Target: a maximum zone-centre phonon frequency without LO shift of 2861.70 cm⁻¹ ± 20.00 cm⁻¹, sought among 13 crystals of four elements. Each candidate is a separate MACE-MPA-0 calculation in MACE. The candidates and their mean nearest-neighbour distances, as obtained in earlier calculations, are as follows:

| candidate | structure | mean nearest-neighbour distance (Å) |
|---|---|---|
| Ba2Na3LaO6 | P4/mmm | 2.31 |
| TiTaCo9Mo | P4mm | 2.53 |
| TiSnAs2Se2 | Imm2 | 2.60 |
| HgSnH2O4 | Pmc2_1 | 1.46 |
| Ni3Pd2PtSi3 | Amm2 | 2.36 |
| ZnPb2Se2S | I-4m2 | 2.70 |
| HfNbGe2O8 | P-4m2 | 1.95 |
| ZrSi5SnC5 | Cm | 1.94 |
| CaLu2CrO6 | R-3 | 2.03 |
| LaSc2InO6 | R3 | 2.14 |
| Mg6ZnCdS8 | Cmmm | 2.59 |
| ScGeSbS4 | I-4m2 | 2.63 |
| InAuPd2Sn | P3m1 | 2.73 |

The choice was guided by earlier results for crystals of four elements: where the mean nearest-neighbour distance is larger, the maximum zone-centre phonon frequency without LO shift is mostly lower.

The search begins with Ni3Pd2PtSi3, whose maximum zone-centre phonon frequency without LO shift comes out at 360.63 cm⁻¹. With the result too low, the next choice is HgSnH2O4, which has a smaller mean nearest-neighbour distance (1.46 Å). The calculation gives 2866.88 cm⁻¹. As this is close enough to the target of 2861.70 cm⁻¹, no further crystals were examined.